Biaxial strain in the (001) plane needed for a given density of Lu2Ti2O7 (Fd-3m)

This search looks for the biaxial strain in the (001) plane at which Lu2Ti2O7 (Fd-3m) has a density of 7.915 g/cm³, within 0.020 g/cm³. Each run uses PBEsol in VASP 6.6.1. Runs are available only at -3, -2, -1 and 0 %.

At 0 %, the first run gives 7.593 g/cm³. So far the result is too low. Because stretching a crystal usually lowers its density, the search moved to -2 %. That run gave 7.801 g/cm³.

A linear estimate from the last two runs puts the target near -3.1 %. The closest setting is -3 %, which gives 7.907 g/cm³. The value 7.907 g/cm³ at -3 % lies within the tolerance. The target of 7.915 g/cm³ is reached.

All runs are listed below in the order they were made.

| strain (%) | density (g/cm³) |
|---|---|
| 0 | 7.593 |
| -2 | 7.801 |
| -3 | 7.907 |